Using PBEsol in VASP, we look for the biaxial strain in the (001) plane that gives BaSrTi2O6 (Fm-3m) a volume per atom of 12.60 Å³, within 0.04 Å³. Calculations are available only at the following settings: -2.4, -1.2, 0, +1.2 and +2.4 %.

At -2.4 %, the starting point, the result is 11.81 Å³. It helps here to recall that stretching a crystal usually gives it more volume. The value obtained so far is too low, so the next run uses 0 %, on the side this indicates, and yields 12.19 Å³. The last two runs, joined by a straight line, point to roughly +2.6 %. At +2.4 %, the nearest available setting, the result is 12.60 Å³. This is close enough to the target, and no further run is needed.